### Searching crystals that contain gallium for a target formation energy

The aim is to find, among 10 crystals that contain gallium, one whose formation energy comes to 0.15 eV/atom, within 0.03 eV/atom. I ran SCAN in VASP for one candidate at a time.

From earlier calculations I already have the volume per atom of every candidate. They are listed here:

```
candidate,volume per atom (Å³)
GaTlBi2 (P4/mmm),28.83
GaAlN2 (R-3m),8.78
KGaHg2 (F-43m),25.79
ZrGa3 (I4/mmm),17.04
GaH2F (P4/mmm),11.15
Sc3GaN4 (R-3m),10.87
GaInSb2 (P3m1),31.68
GaInTe2 (P4/mmm),27.64
AlGa2In3P6 (P31m),22.84
Ga2SbAs (P-4m2),25.73
```

I chose candidates using a trend from earlier results for crystals that contain gallium. Within this group, a larger volume per atom is mostly accompanied by a higher formation energy.

The first candidate was ZrGa3. Its formation energy came out as -0.57 eV/atom. Too low. I picked GaTlBi2 next, with a larger volume per atom of 28.83 Å³, and obtained 0.16 eV/atom. This crystal is the one I was looking for, so the search ends here.